## Adjusting the biaxial strain in the (111) plane to set the volume per atom of NbC (rock salt)

Using MACE with MACE-MPA-0, we search for the biaxial strain in the (111) plane at which the volume per atom of NbC (rock salt) comes to 11.22 Å³ within 0.03 Å³. The choice is restricted to the settings -4.5, -3, -1.5 and 0 %, since runs are possible at these values only.

The first run, at -4.5 %, gives 10.89 Å³. So far the value is too low. Since stretching a crystal usually gives it more volume, the next run moves to the side that this points to, with -1.5 %, and gives 11.23 Å³. Since this lies within the tolerance, no further runs are needed. By interpolation between the runs, 11.22 Å³ itself corresponds to about -1.59 %.